Crystals that contain oxygen: picking one by its density

Our task is to find, among 11 crystals that contain oxygen, a crystal with a density of 5.6 g/cm³, within 0.1 g/cm³. Each candidate gets its own PBEsol calculation in VASP. The mean atomic mass is known for each crystal, and we list it below:

| candidate | mean atomic mass (u) |
|---|---|
| Zr2NbAlO8 (I-4) | 35.86 |
| Hf3VO8 (C2/m) | 59.53 |
| Li2TiWO6 (P4/m) | 34.16 |
| Ir2WMoO10 (Cm) | 58.87 |
| Fe3O4 (I4_1md) | 33.08 |
| Ti2S3O (Amm2) | 34.65 |
| SnCO4 (Cc) | 32.45 |
| LuAlO3 (P3m1) | 49.99 |
| Ca2NbPbO6 (P4/mmm) | 47.63 |
| LaLuAl2O6 (Imm2) | 46.38 |
| Ba4Ti3O10 (Cmce) | 50.17 |

Here the mean atomic mass helps us. For crystals that contain oxygen, earlier results show that a higher mean atomic mass mostly means a higher density, so we pick candidates accordingly.

First up is Ir2WMoO10. It comes out at 7.5 g/cm³.

Since we're above the target, we try LaLuAl2O6, with its lower mean atomic mass of 46.38 u. It gives 7.4 g/cm³.

Too high. We move to a lower mean atomic mass and take Li2TiWO6, whose mean atomic mass is 34.16 u. It gives 5.4 g/cm³.

We take a linear estimate through the last two results: a mean atomic mass of about 35.38 u. The best match left is Zr2NbAlO8, at 35.86 u, which gives 5.7 g/cm³.

Here we find it: this is the crystal we are after.